**Finding a crystal with a wanted Young's modulus among crystals of space group P6_3/mmc**

Goal of this workflow: among 10 crystals of space group P6_3/mmc, find one whose Young's modulus is within 8.00 GPa of 189.27 GPa. The candidates are calculated one at a time in Quantum ESPRESSO at the PBEsol level.

Earlier calculations give the mean nearest-neighbour distance of all candidates, collected in the following table.

```
candidate,mean nearest-neighbour distance (Å)
LiNbO2,2.110
Nb2SiAs,2.534
NaNbO2,2.197
AlInO3,1.939
CaSe,2.865
Pt,2.748
HfC,2.205
KTaO2,2.256
KZnAs,2.782
ScN,2.131
```

Previous results for crystals of space group P6_3/mmc show Young's modulus mostly decreasing as mean nearest-neighbour distance increases, so the candidates are chosen with that in mind.

The first candidate is HfC, and its Young's modulus comes out at 199.22 GPa. Too high, so we pick a candidate with a larger mean nearest-neighbour distance. KTaO2 has 2.256 Å and gives 254.80 GPa. The rule of thumb did not hold for KTaO2, whose result moved away from the target. So mean nearest-neighbour distance alone does not decide it. We need to come down, so we try Nb2SiAs, whose mean nearest-neighbour distance of 2.534 Å is larger. The calculation gives 217.19 GPa. Going by a straight line through the last two points, the target should sit at a mean nearest-neighbour distance of about 2.740 Å. The best match still available is Pt, with 2.748 Å. Its result is 185.00 GPa. The result of 185.00 GPa for Pt is within tolerance, and the search ends here after four runs.